# Which thickness of a film with (10-10) faces gives CdTe (wurtzite) the wanted electron affinity

Calculations with HSE06@PBE in GPAW serve to determine the thickness of a film with (10-10) faces at which CdTe (wurtzite) reaches an electron affinity of 3.91 eV, within 0.03 eV. Relaxation of the structures had been done with PBE in advance. The accessible settings are limited to 4, 8.1, 12.1 and 16.2 Å, and no intermediate values can be run.

The first run, at 8.1 Å, gives 3.77 eV. Since the value is too low and a single run gives no direction, a second run follows at 16.2 Å, giving 4.04 eV. The results at 8.1 Å and 16.2 Å lie on either side of the target. A run at 12.1 Å, between them, gives 3.92 eV. This is within the tolerance of the target, and the search ends.